Among 12 crystals of space group P3m1, we search for one with a volume per atom of 21.29 Å³ within 0.70 Å³, calculating each candidate separately with r2SCAN+D3(BJ) in VASP. Already available for each candidate is its mean atomic mass, as listed here.

```
candidate    mean atomic mass (u)
AlIn2B3N6                      31
W4Se7S                        110
Cd5HgSe3S3                     91
ZnCdO2                         52
Ga7InTe3Se5                    86
ZnHgAsI                       117
NbMoTeSe3                      92
NbW2MoS8                       68
HfTaSnS6                       75
Sc2AlB3N6                      19
Ga3In5Te8                     113
HfSnS4                         71
```

For crystals of space group P3m1, a higher mean atomic mass mostly goes with a larger volume per atom, as earlier results show. We use this to choose.

A first calculation on Sc2AlB3N6 returns 10.60 Å³. Too low, then. Next is NbW2MoS8, whose mean atomic mass of 68 u is higher, and it yields 18.24 Å³. A straight line through the last two results puts the target at a mean atomic mass of about 88 u. Of the remaining candidates, Ga7InTe3Se5 (86 u) comes nearest and gives 27.24 Å³. The last two results, joined by a straight line, point to a mean atomic mass of about 74 u. Nearest among those left is HfTaSnS6 (75 u), which yields 21.45 Å³. With this crystal the search ends after four runs.